The aim is to find, among 12 crystals that contain indium, a crystal whose elastic constant C11 is 111.6 GPa within 10.0 GPa. We calculate one candidate after another, using PET-OMAD-S in UPET. The table below gives the mean nearest-neighbour distance for each candidate, as obtained in earlier calculations.

```
candidate            mean nearest-neighbour distance (Å)
VInCd2As4 (I-4)                                    2.458
Ti4AlInC2 (P-6m2)                                  2.306
InBN2 (P-4m2)                                      1.777
InAuP2 (R3m)                                       2.427
Sc3In2N5 (R-3m)                                    2.261
Ga2In3As3P2 (R3m)                                  2.485
InPt3 (Cu3Au type)                                 2.822
Ga3In2N5 (R3m)                                     1.994
ScAlInN3 (P3m1)                                    2.167
LiIn3As2Se2 (P-4m2)                                2.589
InBO3 (R-3c)                                       1.539
GaInBi2 (P3m1)                                     2.790
```

Earlier results for crystals that contain indium show that those with a larger mean nearest-neighbour distance mostly have a lower elastic constant C11, and we use this to guide the choice. We start with ScAlInN3, which gives 388.8 GPa. That is too high, so next comes a crystal with a larger mean nearest-neighbour distance: GaInBi2, whose mean nearest-neighbour distance is 2.790 Å. It gives 55.2 GPa. Drawing a straight line through the last two points, we expect the target at a mean nearest-neighbour distance of roughly 2.685 Å. LiIn3As2Se2, with 2.589 Å, is nearest among those left. Its result is 78.1 GPa. A straight line through the last two results puts the target at a mean nearest-neighbour distance of about 2.295 Å. Of the candidates left, Ti4AlInC2 comes nearest (2.306 Å), and it gives 269.0 GPa. The straight line through the last two results meets the target at a mean nearest-neighbour distance of about 2.539 Å, so Ga2In3As3P2, with 2.485 Å, comes next. It gives 107.2 GPa. So this is the crystal in question, and no further candidates need to be checked.